For Ni4Si3Ge (R3), we look for the biaxial strain in the (11-20) plane that brings the mean nearest-neighbour distance to 2.3675 Å, within 0.0006 Å. Each run uses MACE-MPA-0 in MACE. Here the calculations cover -1.5, -1, -0.5 and 0 % and no other settings.

The first run, at 0 %, gives 2.3726 Å.

Right now we are too high. Here the physics helps: stretching a crystal usually moves its atoms apart. That points us to −1 %, which gives 2.3661 Å.

We now have the target between −1 % and 0 %, so the next run is at −0.5 %. It gives 2.3693 Å.

The results for the neighbouring settings −1 % and −0.5 % straddle 2.3675 Å, but neither comes within the tolerance. −1 % is the closer of the two and gives 2.3661 Å. Joining the two results with a straight line, we reach 2.3675 Å at about −0.78 %.